**Solution: the thickness of a film with (110) faces needed for a given minimum direct gap of ZnS (zinc blende)**

We look for the thickness of a film with (110) faces that brings the minimum direct gap of ZnS (zinc blende) to 2.35 eV, allowing a deviation of 0.02 eV. Each run uses PBEsol in Quantum ESPRESSO 7.5. Keep in mind that the crystal can be computed at 3.8, 7.6, 11.4 and 15.1 Å only.

At 7.6 Å, the first calculation gives 2.47 eV. The first result exceeds the target. A second point is needed to see the direction, so we calculate at 15.1 Å and get 2.28 eV. Between 7.6 Å and 15.1 Å the value passes the target, so 11.4 Å is chosen next. The result is 2.34 eV. No more runs are needed, since this result is within the tolerance of the target.